**Search among crystals of space group Pmmm that contain platinum for a given density of states near the Fermi level**

Which of 10 crystals of space group Pmmm that contain platinum comes to a density of states near the Fermi level of 1.18 states/eV per atom, within 0.04 states/eV per atom? Calculations with PBEsol in VASP, made one candidate at a time, answer this.

Earlier calculations provide the following values of the volume per atom for the candidates.

```
candidate	volume per atom (Å³)
FePdPt2	14.1
CoNi2Pt	11.7
AlCuAgPt	14.2
InCuAgPt	15.7
Mn4Fe3Pt	10.8
MnFeCo5Pt	11.2
Mg3PtTe2Se2	22.3
Fe2Ni3Pt3	12.6
Co2PdPt	12.8
GaCuAgPt	14.3
```

Earlier results for crystals of space group Pmmm that contain platinum show that those with a larger volume per atom mostly have a lower density of states near the Fermi level, and I used this to guide the choice.

I began with MnFeCo5Pt, which gave 1.47 states/eV per atom. The value was too high. Co2PdPt has a larger volume per atom (12.8 Å³) and gave 1.16 states/eV per atom. That places the crystal within the tolerance, and the search among the candidates ended there.